We have been determining, by calculation with PET-OMat-S in UPET 0.3.1, which thickness of a film with (010) faces gives Ag2S (Cmcm) a mean nearest-neighbour distance of 2.4053 Å to within 0.0010 Å. Only the settings 3.7, 7.4, 11.1 and 14.8 Å were available for runs, and no values between them have been computed.

We began at 14.8 Å and obtained 2.4225 Å.

Since the first result was too high and had come from a setting at the edge of the range, every remaining candidate lay on a single side of it. The search moved to 7.4 Å, and this run gave 2.4051 Å.

That is close enough to the target of 2.4053 Å, and no further runs were needed.